Using VASP 6.6.1 and PBEsol, the maximum zone-centre phonon frequency without LO shift is calculated for candidates from a set of 11 crystals of four elements, one at a time, until a value within 20 cm⁻¹ of 167 cm⁻¹ is found. Each candidate is listed with its mean atomic mass, which does not need to be calculated.

```
candidate   structure  mean atomic mass (u)
K2CuPCl6        Fm-3m                    39
ScTaSi2O8       I-4m2                    34
MgHg2AsP         P3m1                   106
Al3PtRhIr        P4mm                    95
Al2GaSb2N          Cm                    64
SrTi2PbO6        Pmm2                    49
YScIn2N4         P3m1                    52
Li3Al2GaO6       C2/m                    20
CsKNb2O6          R3m                    45
Li2AuAsSe4      P-42m                    75
AlGaInN3         Imm2                    42
```

Earlier results for crystals of four elements show that those with a higher mean atomic mass mostly have a lower maximum zone-centre phonon frequency without LO shift. This guides the choice of candidates.

Run 1, ScTaSi2O8: 1031 cm⁻¹. Since the value exceeds the target, the search moves to a higher mean atomic mass. Al3PtRhIr, at 95 u, gives 396 cm⁻¹. Above target. Selecting a higher mean atomic mass: MgHg2AsP, mean atomic mass 106 u, result 179 cm⁻¹. This is the crystal that was looked for. No further candidates are examined.